## Finding the pressure that gives Al3SbAsP (P3m1) a set minimum direct gap

We want to find the pressure at which the minimum direct gap of Al3SbAsP (P3m1) reaches 1.27 eV, within 0.02 eV. We answer this with calculations using G0W0@PBE in ABINIT. The structures used here come from an earlier relaxation with PBE. The runs are limited to 0, 2, 4, 6 and 8 GPa.

The first result, at 0 GPa, is 1.12 eV. The search started at one end of the range, and the result was too low. That leaves only the settings on one side. I chose 4 GPa for the next run. The result was 1.33 eV. From the last two runs, a straight line puts the target near 2.9 GPa. We use 2 GPa, which is nearest. This gives 1.24 eV. Between 2 GPa and 4 GPa there is no other setting. The target of 1.27 eV lies between their results, but neither is within the tolerance. The closest is 2 GPa, with 1.24 eV. A linear estimate gives about 2.7 GPa.